The question is what biaxial strain in the (001) plane brings the volume per atom of TiTaSiGe (Pmmm) to 15.529 Å³, give or take 0.050 Å³. It is settled by PET-OMat-S calculations in UPET. No setting other than -4.5, -3, -1.5 and 0 % can be run.

Starting at 0 %, the value comes out at 16.095 Å³. The value so far is too high. Since stretching a crystal usually gives it more volume, the next setting is −3 %, on the side this points to. It gives 15.645 Å³.

Still short of the target, so the search continues in the same direction to −4.5 %, giving 15.419 Å³. No setting meets the tolerance. The target of 15.529 Å³ lies between the results for −4.5 % and −3 %, which are neighbouring settings, but neither is close enough. The nearer is −4.5 %, at 15.419 Å³. A straight line between the two results reaches 15.529 Å³ at about −3.8 %.